We look among 11 crystals of space group Pmmm for one whose density of states near the Fermi level is 0.74 states/eV per atom, to within 0.03 states/eV per atom. Each candidate is calculated separately with RPBE in SIESTA 5.4.2. Structure relaxation was done separately, with PBE. The mean atomic mass is known for all candidates. Here it is:

```
candidate   mean atomic mass (u)
NiPtW2                    155.36
NiAgW2                    133.56
ScAlB4                     19.20
Fe2CoNi                    57.33
NiIrW2                    154.65
MnZnPd2                    83.29
ZrAlB4                     26.91
HfAlB4                     41.45
CoNiW2                    121.33
TiAlB4                     19.68
Zr2HfTaSi4                 81.78
```

For crystals of space group Pmmm, earlier results point one way: a higher mean atomic mass mostly comes with a higher density of states near the Fermi level. The choice of candidate follows this.

Zr2HfTaSi4 first. Its density of states near the Fermi level is 0.51 states/eV per atom. The value falls short. A higher mean atomic mass should help, so CoNiW2, at 121.33 u. It gives 0.71 states/eV per atom. This is the crystal that was sought, with a value matching 0.74 states/eV per atom.